We vary the biaxial strain in the (001) plane for MnCrTe2 (Pnnm). The goal is a mean nearest-neighbour distance of 2.676 Å, within 0.001 Å. The calculations use LDA in GPAW 26.7.0. Only a fixed set of settings is available. These are -0.75, 0, +0.75 and +1.5 %.

The first setting tried is +0.75 %. It yields 2.671 Å. So far the result is too low. Since stretching a crystal usually moves its atoms apart, we move to +1.5 %. The result is 2.675 Å. This result matches 2.676 Å within the tolerance. So the search is complete.